Given 12 crystals that contain aluminium, we look for one whose elastic constant C33 equals 480 GPa within 10 GPa, calculating candidates one by one with PET-OMat-S in UPET 0.3.1.

Values of formation energy for the candidates, known from earlier calculations, are given in the table.

| candidate | formation energy (eV/atom) |
|---|---|
| Al3SbAs2 (P3m1) | −0.336 |
| Al3Ni12Hg (P4/mmm) | −0.262 |
| Hf2Nb2AlN5 (I4/mmm) | −1.300 |
| Al3InN4 (P4/mmm) | −0.711 |
| Hf8Al2C3N3 (P3m1) | −1.194 |
| Al5Ni2PtRu2 (P4/mmm) | −0.721 |
| Al3CuRu2 (P4/mmm) | −0.571 |
| ScAl3C3 (P-6m2) | 0.203 |
| AlGa2Fe9 (I4/mmm) | −0.119 |
| TiTaAl2Co4 (P4/mmm) | −0.460 |
| ScAl2GaN4 (P4/mmm) | −1.035 |
| Al2GaSbAs2 (I-4m2) | −0.295 |

For crystals that contain aluminium, earlier results indicate that the elastic constant C33 is mostly lower where the formation energy is higher. The choice of candidates follows this trend. Start with Al3SbAs2. The result is 123 GPa. The result is below target, so a lower formation energy is called for. Hf2Nb2AlN5 has −1.300 eV/atom and comes out at 473 GPa. This crystal is the one sought, and the search ends.